For CaF2 (fluorite), the aim was to find the share of Ca replaced by Cd at which the band gap reaches 2.94 eV, to within 0.20 eV. The calculations were made with PBE in the unnamed plane-wave code. Runs are possible only at the following settings: 0, 25, 50, 75 and 100 %.

At 25 %, the first calculation gave 4.96 eV.

Since the value was too high and the direction was not yet known, I made a second run at 0 %, obtaining 7.14 eV.

On a straight line through the two latest runs, the target falls at about 48 %. The run at 50 %, the closest available, gave 4.09 eV.

A linear estimate from the last two runs places the target at about 69 %. I ran the nearest available setting, 75 %, and obtained 3.48 eV.

The last two runs, joined by a straight line, suggest about 97 %. At 100 %, the nearest setting available, the result was 2.92 eV.

With this result the target is met within the tolerance, after five runs.